Out of 11 films with (100) faces that contain boron, one with a maximum atomic spin moment of 2.28 μB is sought, within 0.05 μB. Each candidate is calculated in turn with PBEsol in VASP. Earlier calculations give the density of states near the Fermi level for each candidate, as listed below.

\begin{tabular}{lrrr}
\hline
candidate & crystal structure & film & DOS within 0.2 eV of the Fermi level (states/eV per atom) \\
\hline
Ti3BSe2(100) & – & 10 Å, B at the surface & 0.730 \\
Zr3MnCo2B3C3(100) & – & 10 Å, Mn at the surface & 0.506 \\
Co3B(100) & Pnma & 7.6 Å & 1.010 \\
Fe2B(100) & I4/mcm & 7.5 Å & 0.876 \\
FeCoB2(100) & I-4m2 & 5.8 Å & 0.705 \\
Mn5Fe3Os2B10(100) & – & 7 Å, Os at the surface & 0.457 \\
Mn2AlB2(100) & Cmmm & 4.3 Å & 0.607 \\
MnFeB2(100) & – & 7 Å, Fe at the surface & 0.500 \\
MnCoB2(100) & Pmn2\_1 & 4.5 Å & 0.556 \\
Zr3FeCo2B3C3(100) & – & 10 Å, Fe at the surface & 0.556 \\
PrNi2B2C(100) & I4/mmm & 7.2 Å & 1.506 \\
\hline
\end{tabular}

In films with (100) faces that contain boron, as earlier results show, the maximum atomic spin moment mostly falls as the density of states near the Fermi level rises: a higher density of states near the Fermi level goes with a smaller maximum atomic spin moment. This guides the search. For a start, Mn5Fe3Os2B10(100) is taken. Its maximum atomic spin moment is 2.80 μB. That is too high, so the next candidate has a higher density of states near the Fermi level: FeCoB2(100), with 0.705 states/eV per atom. It gives 1.97 μB. Joining the last two results by a straight line suggests a density of states near the Fermi level of about 0.612 states/eV per atom. Mn2AlB2(100), at 0.607 states/eV per atom, is the nearest remaining candidate and gives 2.25 μB. This crystal is the one that was looked for, and the search ends after three runs.